The question is which biaxial strain in the (0001) plane brings the band gap of SiSnC2 (P3m1) to 1.028 eV, within 0.010 eV. Runs with PBE in VASP are used to find it. Runs could be carried out at -2.4, -1.2, 0, +1.2 and +2.4 % and at no other setting.

At 0 %, the result is 1.103 eV. The result lies above the target. To find the direction, a second run follows at −1.2 %, giving 1.030 eV. The result meets the target of 1.028 eV within the tolerance. No further run is needed, and the search ends after two runs.